### Looking for the right mean nearest-neighbour distance among crystals that contain zinc

Using MACE-MPA-0 in MACE, we look for a crystal with a mean nearest-neighbour distance of 2.1354 Å, within 0.0200 Å, among 10 crystals that contain zinc. The candidates are calculated one by one.

Before starting, here is the mean atomic mass of every candidate:

| candidate | structure | mean atomic mass (u) |
|---|---|---|
| Mg3ZnS4 | P3m1 | 33 |
| Zn4TeO7 | F-43m | 42 |
| Zn2CdTe3 | Imm2 | 104 |
| MgZnGe2O6 | Cm | 33 |
| MgZnSnO4 | Imma | 39 |
| SrLaTaZnO6 | F-43m | 57 |
| MgZn6O7 | Imm2 | 38 |
| Zn4PbS5 | I-4m2 | 63 |
| Zn4S3O | P3m1 | 47 |
| ZrZnO3 | I4/mcm | 41 |

For crystals that contain zinc, a higher mean atomic mass mostly goes with a larger mean nearest-neighbour distance, according to earlier results. This helps us decide which candidate to try. The first candidate is Zn4S3O, and its mean nearest-neighbour distance comes out as 2.2142 Å. That is too high, so the next candidate should have a lower mean atomic mass: ZrZnO3, with 41 u. It gives 2.1349 Å. That meets the target of 2.1354 Å within the tolerance, so this is the crystal we wanted.